Adjusting pressure to bring NbInS4 (R-3m) to a target mean nearest-neighbour distance

I want the pressure at which NbInS4 (R-3m) has a mean nearest-neighbour distance of 2.51 Å, to within 0.01 Å. The runs are PBEsol calculations in GPAW. I can only run the calculations at 0, 5, 10 and 20 GPa.

The first setting I try is 0 GPa. Result: 2.55 Å. The value so far is too high. Since pressure usually brings the atoms closer together, I moved to 5 GPa, which gives 2.51 Å. Close enough to 2.51 Å. I stop the search after two runs.